## Biaxial strain in the (001) plane and the mean nearest-neighbour distance of AlGa5As6 (Cm)

At which biaxial strain in the (001) plane does the mean nearest-neighbour distance of AlGa5As6 (Cm) reach 2.478 Å, within 0.001 Å? Calculations with GFN1-xTB in tblite 0.8.0 answer this. The calculations can be done at -1, -0.5, 0, +0.5 and +1 % only.

A first run at 0 % gives 2.470 Å.

The current result is too low. Because stretching a crystal usually moves its atoms apart, the search turned to +1 %, which gave 2.478 Å. This is within the tolerance, and the search ends.